### Searching among crystals of space group P3m1 for a chosen effective electron mass

The question here is which of 14 crystals of space group P3m1 has an effective electron mass of 0.14 mₑ, to within 0.01 mₑ. I calculated the effective electron mass of the candidates one after another with LDA, using SIESTA.

From earlier calculations, I compiled the minimum direct gap of all candidates, as listed below.

| candidate | minimum direct gap (eV) |
|---|---|
| Na2CuBr2Cl | 1.88 |
| Li4I3Cl | 4.23 |
| MgZnS2 | 2.57 |
| Ga2CS | 1.47 |
| Mg2Zn3Cd3O8 | 0.32 |
| Zn4TeSe2S | 0.39 |
| Al4AsP3 | 2.01 |
| LiAlS2 | 1.54 |
| Hf3SnO8 | 4.01 |
| LiGaS2 | 0.64 |
| NaLi5Sb2 | 1.52 |
| AlIn3N4 | 0.42 |
| NaLi5P2 | 1.82 |
| HfSi3C4 | 0.88 |

I chose candidates using a trend seen in earlier results for crystals of space group P3m1: those with a larger minimum direct gap mostly also have a larger effective electron mass.

The first candidate was Li4I3Cl, for which I obtained an effective electron mass of 0.36 mₑ. The value exceeds the target. I therefore chose a candidate with a smaller minimum direct gap, namely Hf3SnO8 (4.01 eV), and obtained 1.70 mₑ. For Hf3SnO8 the value moved away from the target rather than toward it. The minimum direct gap therefore does not account for everything, but I kept using it as a guide. Since the result is above the target, the next candidate was Mg2Zn3Cd3O8, with a smaller minimum direct gap of 0.32 eV. This gave 0.14 mₑ. This agrees with 0.14 mₑ within the tolerance, so no further candidates needed to be examined.